I ask at which share of P replaced by As the band gap of Al3Ga2InP6 (Cm) reaches 1.663 eV, within 0.040 eV, and answer this with HSE06@PBE calculations in GPAW. The structures used here had been relaxed beforehand with PBEsol, a different method. Calculations were feasible at 0, 33.3, 66.7, 83.3 and 100 % and at no other setting.

My first run, at 100 %, gives 1.598 eV.

My first result, obtained at one limit of the settings, was below the target. With only one direction left to explore, I ran 83.3 % next and obtained 1.777 eV. Neither 83.3 % nor 100 % reaches 1.663 eV within the tolerance, although these neighbouring settings enclose it. I therefore report 100 %, whose result of 1.598 eV is the closest. From a linear interpolation between the two results, the target would be met at about 94 %.